For 10 crystals that contain gallium, the question is which one has a Debye temperature of 403.1 K, give or take 10.0 K. The Debye temperature of each candidate is calculated in turn with r2SCAN in VASP. Earlier calculations give the volume per atom for every candidate, as listed here.

```
candidate	structure	volume per atom (Å³)
Al2GaSbAs2	P3m1	25.006
AgGaS2	P3m1	18.845
GaB3N4	P-43m	7.181
GaIn2As3	P3m1	26.594
AlGa2Ag3S6	P31m	18.665
AlGaSbAs	I2_12_12_1	25.840
GaPO4	I-4	14.951
GaBiSO6	P312	11.301
GaP	P4_2/mnm	21.334
GaFeCo2	Heusler	11.384
```

Guided by earlier results for crystals that contain gallium, the search assumes that a larger volume per atom mostly means a lower Debye temperature.

First in line is AgGaS2, with a Debye temperature of 249.0 K.

With the result too low, GaPO4 follows, having a smaller volume per atom of 14.951 Å³. It gives 343.6 K.

Following a straight line through the previous two results, a volume per atom of about 12.502 Å³ should hit the target. The candidate nearest to that is GaFeCo2 (11.384 Å³), giving 504.7 K.

Search result: no match. Based on the results so far and the rule that guided the search, the wanted crystal should have a volume per atom between 11.384 Å³ and 14.951 Å³, but none of the untried candidates falls in that range. The closest value came from GaPO4, at 343.6 K.